An ionisation energy of 7.73 eV, within 0.20 eV, is sought among 11 films with (111) faces. Candidates are calculated one after another with r2SCAN in VASP 6.6.1. Before the calculations, all structures were relaxed with PBEsol.

For each candidate, the band gap was calculated earlier. These values appear below.

```json
[
  {"candidate": "Si3F(111)", "crystal structure": "–", "film": "9 Å, H-capped, F at the surface", "band gap (eV)": 1.107},
  {"candidate": "Ag2O(111)", "crystal structure": "–", "film": "11 Å, O at the surface", "band gap (eV)": 0.608},
  {"candidate": "Ca2OsH6(111)", "crystal structure": "Fm-3m", "film": "4.1 Å", "band gap (eV)": 3.036},
  {"candidate": "Si3H(111)", "crystal structure": "–", "film": "9 Å, H-capped, H at the surface", "band gap (eV)": 1.339},
  {"candidate": "Si3Cl(111)", "crystal structure": "–", "film": "9 Å, H-capped, Cl at the surface", "band gap (eV)": 1.155},
  {"candidate": "CaF2(111)", "crystal structure": "fluorite", "film": "15.7 Å", "band gap (eV)": 7.664},
  {"candidate": "Cs2TeI6(111)", "crystal structure": "Fm-3m", "film": "20.1 Å", "band gap (eV)": 1.571},
  {"candidate": "C(111)", "crystal structure": "diamond", "film": "14.4 Å, H-capped", "band gap (eV)": 3.086},
  {"candidate": "SrF2(111)", "crystal structure": "–", "film": "10 Å, F at the surface", "band gap (eV)": 7.283},
  {"candidate": "Na2O(111)", "crystal structure": "antifluorite", "film": "19.2 Å", "band gap (eV)": 2.097},
  {"candidate": "Sr3H2F4(111)", "crystal structure": "–", "film": "10 Å, H at the surface", "band gap (eV)": 4.962}
]
```

Earlier results for films with (111) faces suggest a rule. A larger band gap mostly comes with a higher ionisation energy. Candidates were chosen with this in mind.

The first calculation, for Sr3H2F4(111), gives 5.88 eV. This lies below the target. A larger band gap is needed. CaF2(111) has 7.664 eV and gives 8.51 eV. By a linear estimate, the target lies at a band gap of about 6.863 eV. The nearest candidate left is SrF2(111) (7.283 eV). It gives 8.15 eV. Of the values computed in three runs, the one for SrF2(111) (8.15 eV) came closest. By those results and the search rule, the wanted crystal should have a band gap between 4.962 eV and 7.283 eV. No untried candidate falls there, so the search ends without a result.